**Tuning the volume per atom of Zr3HfN4 (R-3m) by strain along [0001] under uniaxial stress**

I want the strain along [0001] under uniaxial stress at which the volume per atom of Zr3HfN4 (R-3m) reaches 11.915 Å³, within 0.005 Å³. I calculate it with PET-OMat-S in UPET. My choice is limited to -2.25, -1.5, -0.75 and 0 %.

First run, at 0 %: 12.016 Å³. Current result: too high. Because stretching a crystal usually gives it more volume, the next setting is -1.5 %. It gives 11.948 Å³. From a straight line through the last two runs: about -2.23 %. Next run at -2.25 %, the closest I can use. Result: 11.913 Å³. This is close enough to 11.915 Å³. The search ends after three runs.

All runs described above are listed below in the order I made them.

```json
[
  {"strain (%)": 0, "volume per atom (Å³)": 12.016},
  {"strain (%)": -1.5, "volume per atom (Å³)": 11.948},
  {"strain (%)": -2.25, "volume per atom (Å³)": 11.913}
]
```